TiTeSe (P-3m1): density as a function of biaxial strain in the (0001) plane

The aim was to find the biaxial strain in the (0001) plane at which the density of TiTeSe (P-3m1) reached 5.903 g/cm³, within 0.009 g/cm³. This was determined by calculations with LDA in CP2K. Runs were possible only at the following settings: -2, -1, 0, +1 and +2 %.

The initial setting was −1 %, for which 6.012 g/cm³ was obtained. The current value was too high, and because stretching a crystal usually lowers its density, the search turned to the side this implied. At +1 % the result was 5.940 g/cm³. The last two results, joined by a straight line, pointed to roughly +2.0 %. Since +2 % was the nearest available setting, the run was made there, giving 5.904 g/cm³. The value was within the tolerance, so the search concluded after three runs.

The runs described above are listed below in the order in which they were made.

```
strain (%)  density (g/cm³)
−1                    6.012
1                     5.940
2                     5.904
```